Search among crystals of space group I4/mcm for a specified electron mean free path at 300 K

Which of 11 crystals of space group I4/mcm has an electron mean free path at 300 K of 6.9 nm, within 0.4 nm? To answer this, candidates are calculated one after another using PBEsol in the unnamed plane-wave code. The candidates and their Drude plasma energy, as obtained in earlier calculations, are tabulated below.

| candidate | Drude plasma energy (eV) |
|---|---|
| In2Ni | 6.450 |
| Ta2Be | 4.359 |
| Au2Sn | 6.462 |
| Hf2Al | 3.676 |
| Ta2Co | 3.735 |
| Al2Cu | 8.752 |
| Ni2B | 4.939 |
| Zr2Ni | 3.448 |
| Zr2Si | 3.520 |
| Ta2Ni | 3.939 |
| CuIr2 | 3.993 |

Earlier results for crystals of space group I4/mcm show that those with a higher Drude plasma energy mostly have a longer electron mean free path at 300 K, and this guides the choice of candidates.

Starting with Zr2Ni gives an electron mean free path at 300 K of 2.3 nm. The result lies below the target. The next choice, Ta2Be, has a higher Drude plasma energy of 4.359 eV and gives 3.6 nm. A straight line through the two most recent results gives an estimated Drude plasma energy of 6.672 eV for the target. Au2Sn, whose Drude plasma energy of 6.462 eV is the nearest available, gives 7.1 nm. The result is within tolerance of the target, which identifies this as the crystal sought.